# The pressure at which AgSbSe2 (P3m1) reaches a set density

At which pressure does the density of AgSbSe2 (P3m1) come to 5.75 g/cm³, within 0.04 g/cm³? The search answers this with PET-OMat-S+D3(BJ) calculations in UPET. Calculations are available only at 0, 2, 4 and 6 GPa.

Run 1 is at 0 GPa and gives 5.45 g/cm³. A result that is too low calls for a change of setting. The change is chosen because pressure raises the density. 2 GPa is taken next. It yields 5.75 g/cm³. This is within the tolerance. The search ends here.